# Crystals that contain silicon: locating a target longitudinal speed of sound

The target is a longitudinal speed of sound of 5.589 km/s, within 0.100 km/s, among 13 crystals that contain silicon. Each candidate is calculated in turn with MACE-MPA-0, using MACE. For every candidate the mean atomic mass is already available:

\begin{tabular}{lr}
\hline
candidate & mean atomic mass (u) \\
\hline
Ni2PtRuSi4 (Pm) & 66 \\
TiNi4SiO8 (F-43m) & 31 \\
TiWSi4 (F222) & 57 \\
HfTi2IrSi4 (Pm) & 72 \\
ZrTiSiSnO8 (P-1) & 34 \\
ZrTiMoSi6 (P2) & 45 \\
V2MnSi (Heusler) & 46 \\
HfSi3PbO9 (P-6c2) & 44 \\
CoNiRuSi6 (Imm2) & 43 \\
Si5C (C2/m) & 25 \\
NdMn6SiGe5 (P-6m2) & 67 \\
Ni6SiGeSn (P-6) & 64 \\
Cd4SiGeO8 (I-4) & 48 \\
\hline
\end{tabular}

For crystals that contain silicon, earlier results show that the longitudinal speed of sound is mostly lower where the mean atomic mass is higher. This rule guides which candidate comes next.

1. The first candidate is Cd4SiGeO8, with a longitudinal speed of sound of 4.401 km/s.
2. Since the result falls short of the target, ZrTiSiSnO8 follows, its mean atomic mass being lower at 34 u. The result is 8.222 km/s.
3. Joining the two latest results by a straight line points to a mean atomic mass of roughly 44 u. HfSi3PbO9, with 44 u, is nearest among those left and yields 5.635 km/s.

This is the crystal the search was looking for, found after three runs.